Which of 11 crystals of space group Pm-3n has a quasiparticle mass enhancement of 1.6, within 0.1? We calculate the quasiparticle mass enhancement one candidate at a time with PBEsol+DMFT in w2dynamics 1.1.5 on the bands of Quantum ESPRESSO 7.5. All structures had previously been relaxed with PBEsol, a different method from the one used for the properties. The DMFT results are for the paramagnetic state at 600 K.

The table below gives the maximum lasting d-shell moment of each candidate, taken from earlier calculations.

```json
[
  {"candidate": "Fe3As", "max. lasting moment of a d shell (μB)": 1.606},
  {"candidate": "Ti3In", "max. lasting moment of a d shell (μB)": 0.254},
  {"candidate": "Mo3Ge", "max. lasting moment of a d shell (μB)": 0.064},
  {"candidate": "Mn3Si", "max. lasting moment of a d shell (μB)": 0.723},
  {"candidate": "Mn3As", "max. lasting moment of a d shell (μB)": 1.348},
  {"candidate": "Co3As", "max. lasting moment of a d shell (μB)": 0.744},
  {"candidate": "Cr3Pt", "max. lasting moment of a d shell (μB)": 0.552},
  {"candidate": "Ti3Sn", "max. lasting moment of a d shell (μB)": 0.339},
  {"candidate": "Nb3Ge", "max. lasting moment of a d shell (μB)": 0.153},
  {"candidate": "Mn3Ge", "max. lasting moment of a d shell (μB)": 1.041},
  {"candidate": "Ru3As", "max. lasting moment of a d shell (μB)": 0.282}
]
```

Since earlier results for crystals of space group Pm-3n show a larger maximum lasting d-shell moment mostly accompanying a larger quasiparticle mass enhancement, the search among them relied on this tendency.

We begin with Fe3As, which gives 3.7.

The value exceeds the target, so the next candidate has a smaller maximum lasting d-shell moment. This is Ti3Sn, with 0.339 μB, and it gives 1.3.

From the last two results, a linear estimate suggests a maximum lasting d-shell moment of about 0.497 μB. Among the remaining crystals, Cr3Pt (0.552 μB) lies nearest and gives 1.6.

This crystal therefore meets the target of 1.6, which completes the search after three runs.